# The biaxial strain in the (100) plane at which Sc2Ge2O7 (C2/m) attains a prescribed in-plane stress

The question considered here is which biaxial strain in the (100) plane brings the in-plane stress of Sc2Ge2O7 (C2/m) to −2.364 GPa, to within 0.300 GPa. It is answered by calculations in MACE with MACE-MPA-0+D3(BJ). Runs were possible at -1.5, -0.75, +0.75 and +1.5 % only, and the discussion below is confined to these settings.

At +1.5 %, the initial calculation yields a value of 2.871 GPa.
At +0.75 %, the calculation gives 1.455 GPa. This setting was selected because the preceding value was too high and because more stretching needs more tensile stress.
Linear estimation from the two latest runs suggests a setting of about −1.27 %. The nearest available choice, −1.5 %, is calculated next and yields −2.966 GPa.
The results at −1.5 % and +0.75 % lie on either side of the target. Accordingly, −0.75 % is calculated next, giving −1.482 GPa.
A linear interpolation between the results for −1.5 % and −0.75 % suggests that the target of −2.364 GPa would be reached at approximately −1.20 %. These two settings are neighbours, however, and neither yields a result within the tolerance, so the search ends without a match. The closer of them is −1.5 %, with −2.966 GPa.

The runs described above are collected in the table below, in the order in which they were carried out.

\begin{tabular}{lr}
\hline
strain (\%) & in-plane stress (GPa) \\
\hline
1.5 & 2.871 \\
0.75 & 1.455 \\
-1.5 & -2.966 \\
-0.75 & -1.482 \\
\hline
\end{tabular}